# Finding the pressure that gives Cu2O (Pn-3m) the wanted change in volume per atom

At which pressure does the change in volume per atom of Cu2O (Pn-3m) reach -7.84 %, within 0.30 %? We answer this with PET-OMat-S+D3(BJ) calculations in UPET. Runs can be carried out at 4, 8, 12 and 16 GPa but not in between or beyond these settings.

Our first run is at 8 GPa and gives -5.40 %. This is too high, and a single run does not show which way to go, so a second run follows at 4 GPa. It gives -2.93 %. A linear estimate through the two most recent results points to about 12.0 GPa. At 12 GPa, the nearest setting available, we get -7.72 %. With the result inside the tolerance around the target of -7.84 %, the search is complete.